This record asks which of 9 crystals of space group P6_3/mmc has a density of states near the Fermi level of 0.972 states/eV per atom, to within 0.030 states/eV per atom. The density of states near the Fermi level is calculated for one candidate at a time with optB88-vdW in VASP 6.6.1. Structures were taken as relaxed with PBEsol prior to the calculations reported here. The candidates and their previously known mean atomic mass are listed here.

<table>
<tr><th>candidate</th><th>mean atomic mass (u)</th></tr>
<tr><td>Hf2InC</td><td>121.0</td></tr>
<tr><td>Sc2InC</td><td>54.2</td></tr>
<tr><td>In3Cu</td><td>102.0</td></tr>
<tr><td>MnSi</td><td>41.5</td></tr>
<tr><td>TiAg3</td><td>92.9</td></tr>
<tr><td>Co3Si</td><td>51.2</td></tr>
<tr><td>InAu2</td><td>169.6</td></tr>
<tr><td>Nb2InC</td><td>78.2</td></tr>
<tr><td>Fe2Si</td><td>46.6</td></tr>
</table>

Earlier results for crystals of space group P6_3/mmc show that those with a higher mean atomic mass mostly have a lower density of states near the Fermi level, and this guided the choice of candidates.

The first candidate is InAu2, with a density of states near the Fermi level of 0.271 states/eV per atom. As the result falls short of the target, the next candidate has a lower mean atomic mass. Nb2InC (78.2 u) yields 0.447 states/eV per atom. The value is below the target, so MnSi is chosen for its lower mean atomic mass of 41.5 u. Its result is 0.982 states/eV per atom. As this is close enough to the target of 0.972 states/eV per atom, no further crystals were examined.